Here we search for the share of Sc replaced by La that brings the entropy at 298 K of ScAs (rock salt) to 37.2 J/(K·mol of atoms) within 0.5 J/(K·mol of atoms), using PBEsol in Quantum ESPRESSO. We can only run the calculation at the following settings: 0, 25, 50 and 100 %.

The first run, at 25 %, gives 33.3 J/(K·mol of atoms). The result falls short of the target. To see which way to go, we make a second run at 0 %, giving 29.3 J/(K·mol of atoms). A straight line through the last two runs reaches the target at about 49 %. The nearest setting available is 50 %, and it gives 36.9 J/(K·mol of atoms). The target is met at 50 %, where the result is 36.9 J/(K·mol of atoms). In all we needed three runs.